Among 13 crystals of two elements, one with a density of states near the Fermi level of 0.553 states/eV per atom, within 0.020 states/eV per atom, was sought. Candidates were calculated one after another with LDA, using ABINIT. All crystals were taken in structures that had already been relaxed with PBEsol. The following table gives the known mean atomic mass of each candidate.

| candidate | mean atomic mass (u) |
|---|---|
| NiSn (CsCl type) | 88.7 |
| HfC (P6_3/mmc) | 95.3 |
| TaAs2 (I4/mmm) | 110.3 |
| TlBi (CsCl type) | 206.7 |
| BaSi2 (CdI2 type) | 64.5 |
| NbAl3 (I4/mmm) | 43.5 |
| HfPt (Cmcm) | 186.8 |
| WMo2 (Fmmm) | 125.2 |
| GeSn (NiAs type) | 95.7 |
| WO2 (rutile) | 71.9 |
| NbN (WC type) | 53.5 |
| Al3Ag (R-3m) | 47.2 |
| WMo3 (Pmma) | 117.9 |

In earlier results for crystals of two elements, those with a higher mean atomic mass tended to have a higher density of states near the Fermi level. Candidates were chosen with this in mind.

The first candidate was TaAs2, whose density of states near the Fermi level came out as 0.441 states/eV per atom. To raise the value, WMo2 was calculated next, its mean atomic mass being 125.2 u and thus higher. The result was 0.548 states/eV per atom. This was the crystal sought, and the search ended after two runs.